**Selecting from crystals that contain oxygen by target effective electron mass**

Calculations with WC in SIESTA 5.4.2 are run on one candidate at a time to find which of 9 crystals that contain oxygen has an effective electron mass of 0.523 mₑ, within 0.060 mₑ. Before the calculations, the structures were relaxed using PBE. For each candidate, the minimum direct gap from earlier calculations is as follows.

```
candidate          structure  minimum direct gap (eV)
ScIn3O6                   R3                      2.0
LaTaPb2O6                R-3                      2.7
CaTiO3      cubic perovskite                      2.3
AlInO3                   R3c                      2.2
La2LuYO6                P3m1                      3.5
LaScAl2O6                R32                      3.8
BaSrTi2O6               P4mm                      2.3
Ba2SrHf3O9             P-3m1                      3.7
Al3GaO6                   Cm                      3.7
```

Among crystals that contain oxygen, a larger minimum direct gap has mostly gone with a larger effective electron mass in earlier results. The choice follows this.

1. Starting with ScIn3O6, the calculated effective electron mass is 0.249 mₑ.
2. Too low, so the search moves to a larger minimum direct gap and takes CaTiO3, with 2.3 eV. The result is 0.531 mₑ.

The result is close enough to the target, and the search among crystals stops here.